Target: an ionisation energy of 6.288 eV, within 0.100 eV, among 15 films with (001) faces that contain oxygen. Method: PBE0@PBE in GPAW 26.7.0, one candidate per run. The geometries come from a prior relaxation with PBEsol, a method other than the one used for the properties. For each candidate, the table lists the band gap obtained in earlier calculations.

```
candidate       crystal structure                    film  band gap (eV)
LiAlO2(001)              P4_12_12                   4.7 Å            5.9
ZnO(001)                rock salt                  12.8 Å            3.3
AgAsO2(001)                    C2                  18.9 Å            4.2
NbNO(001)                  P2_1/c                   5.1 Å            3.8
Ba2HfO4(001)               I4/mmm                  20.0 Å            4.8
SiO2(001)                P4_32_12                   4.6 Å            4.4
ZrGeO4(001)                     –  10 Å, O at the surface            6.6
Mg3Zn2O5(001)                Immm                   7.5 Å            3.4
HfSO(001)                   P2_13                   8.4 Å            4.0
Mg2ZnO3(001)               I4/mmm                  19.0 Å            4.8
La2CdSnO6(001)             P2_1/c                   9.0 Å            4.0
MgZnO2(001)              I4_1/amd                   4.3 Å            3.7
Si5S2O8(001)                    –   9 Å, S at the surface            5.0
MgTa2O6(001)             P4_2/mnm                  18.4 Å            5.4
Li2CO3(001)                  C2/c                   8.4 Å            7.5
```

Earlier results for films with (001) faces that contain oxygen show that those with a larger band gap mostly have a higher ionisation energy. This guides the choice of the next candidate.

The first run is for LiAlO2(001) and gives 7.748 eV.

The value is too high. We move to a smaller band gap and take SiO2(001) (4.4 eV), which gives 8.290 eV.

With SiO2(001) the value moved away from the target, contrary to the rule of thumb. The band gap evidently does not decide everything, and the search goes on. Because the last result exceeds the target, Mg3Zn2O5(001) is taken next for its smaller band gap of 3.4 eV. Its result is 5.903 eV.

A linear estimate from the last two results places the target near a band gap of 3.6 eV. The closest remaining candidate is MgZnO2(001), with 3.7 eV, which yields 6.303 eV.

That is within the tolerance, so this is the crystal the search was meant to find.